Finding the share of In replaced by Ga that gives In2AsP (Cm) the wanted lattice parameter c

This search looks for the share of In replaced by Ga that gives In2AsP (Cm) a lattice parameter c of 9.96 Å, within 0.04 Å. All runs use PET-OMAD-S in UPET 0.3.1. Runs can only be done at the following settings: 0, 16.7, 66.7, 83.3 and 100 %.

The first result, at 100 %, is 9.36 Å.

The first run already used the setting at one end of the range, and the result came out too low. That leaves only the settings on one side, so the next run uses 83.3 %, which gives 9.50 Å.

A linear estimate based on the last two runs lands at about 28 %. The run at the nearest setting, 16.7 %, gives 9.95 Å.

That meets the target: at 16.7 % we get 9.95 Å, close enough to 9.96 Å. It took three runs in total.